## The strain along [0001] under uniaxial stress at which Re (P6_3/mmc) attains a prescribed maximum zone-centre phonon frequency without LO shift

For Re (P6_3/mmc), the strain along [0001] under uniaxial stress is sought at which the maximum zone-centre phonon frequency without LO shift equals 173.6 cm⁻¹ within a tolerance of 1.0 cm⁻¹. The calculations use PBEsol in SIESTA. At settings other than 0, +1, +2 and +3 %, no runs could be done.

The search begins at 0 %, where the result is 178.5 cm⁻¹. At the outermost setting the first result exceeds the target. The remaining candidates all lie on one side of it, so +1 % follows, with the result 173.9 cm⁻¹. Since this value satisfies the tolerance, the search terminates after two runs.